Finding the biaxial strain in the (0001) plane that gives BN (P6_3/mmc) a chosen volume per atom

For BN (P6_3/mmc), we look for the biaxial strain in the (0001) plane that gives a volume per atom of 8.83 Å³, to within 0.04 Å³. Each run is an LDA calculation in SIESTA 5.4.2. Only the settings -2.4, -1.2, 0, +1.2 and +2.4 % are open to calculation, and no values in between can be tried.

The search opens with a run at +1.2 %, which gives 8.63 Å³. So far the value is too low. Physics gives a clear hint here: stretching a crystal usually gives it more volume. Following that hint, we move to +2.4 % and obtain 8.83 Å³. This is within the tolerance, and the search ends here after two runs.